# Search among films with (010) faces for a target ionisation energy

To find which of 11 films with (010) faces reaches an ionisation energy of 4.75 eV within 0.10 eV, we ran r2SCAN calculations in the unnamed plane-wave code, one candidate at a time.

The table below lists the band gap of each candidate, taken from earlier calculations.

```
candidate,crystal structure,film,band gap (eV)
SrN6(010),Fddd,5.7 Å,4.35
Y2Sc3AlN6(010),C2/m,9.7 Å,1.06
CsCN(010),Amm2,8.6 Å,5.01
LaTaO4(010),P2/c,5.7 Å,4.89
SiGe5(010),Imm2,"6.0 Å, H-capped",1.67
Li2PdO2(010),Immm,3.8 Å,1.76
NbVO5(010),Cm,9.2 Å,2.08
TlAgTe(010),Pnma,9.7 Å,1.24
Sr2ZnBiP(010),P2_1/m,4.5 Å,1.40
Cd2SiO4(010),Pbam,14.6 Å,1.11
BaSe2(010),C2/c,7.2 Å,1.01
```

We used a trend from earlier results for films with (010) faces: those with a larger band gap mostly have a higher ionisation energy.

The search began with SrN6(010). Its ionisation energy was 6.01 eV.

Too high. The next candidate, NbVO5(010), had a smaller band gap of 2.08 eV and came out at 7.01 eV.

The result of NbVO5(010) moved away from the target despite its band gap, so the rule of thumb did not hold here. We continued. Since the result was too high, we chose BaSe2(010), with a smaller band gap (1.01 eV). Its result was 3.89 eV.

A straight line through the last two results put the target at a band gap of about 1.30 eV. The nearest remaining candidate was TlAgTe(010) (1.24 eV), which gave 4.66 eV.

It was within the tolerance, so this crystal was the one sought and the search stopped.